Finding the biaxial strain in the (001) plane for a set density in CoPt2 (I4/mmm)

The search varies the biaxial strain in the (001) plane until the density of CoPt2 (I4/mmm) matches 17.780 g/cm³ within 0.020 g/cm³, using MEAM in LAMMPS. Runs are possible at -1, 0, +1 and +2 % only.

The initial setting is 0 %, and the result is 17.717 g/cm³. So far the result is too low, and stretching a crystal usually lowers its density. The next run therefore uses -1 % and yields 17.825 g/cm³. The settings -1 % and 0 % are neighbours, and the target of 17.780 g/cm³ lies between their results, but neither result falls within the tolerance. The closest is -1 %, with 17.825 g/cm³. A straight line between the two results reaches the target at about -0.6 %.